# The strain along the line at right angles to a shortest lattice vector under uniaxial stress at which As2S3 (single layer) reaches a target band gap

The aim was to find the strain along the line at right angles to a shortest lattice vector under uniaxial stress that brings the band gap of As2S3 (single layer) to 3.220 eV, within 0.006 eV. The calculations used HSE06@PBE in GPAW. Structural relaxation was carried out earlier with a separate method, PBEsol. The calculations are limited to -1, 0, +1 and +2 %.

The first run, at 0 %, gave 3.143 eV. The value was too low, but one run cannot show the direction. We therefore ran a second calculation at +1 % and obtained 3.193 eV. Drawing a straight line through the last two results gives about +1.5 % for the target. The closest setting available, +2 %, gave 3.222 eV. This lies within the tolerance of the target value. No further runs are needed.